### Finding the share of Zr replaced by Hf at which ZrSiS (P4/nmm) reaches a target lattice parameter a

The question: at which share of Zr replaced by Hf does the lattice parameter a of ZrSiS (P4/nmm) reach 3.5417 Å, within 0.0010 Å? We answer it with PBE calculations in the unnamed plane-wave code. The setting is limited to a fixed set. It can take 0, 25, 50, 75 and 100 %, and nothing in between.

The first run is at 0 %. It gives 3.5452 Å.
The first run used the setting at one end of the range, and its value came out too high. Only settings on one side remain, so 25 % is next. It gives 3.5410 Å.
Result: 25 %, with 3.5410 Å. That meets the target. Runs used: two runs.
For exactly 3.5417 Å, interpolation gives a setting of about 20.8 %.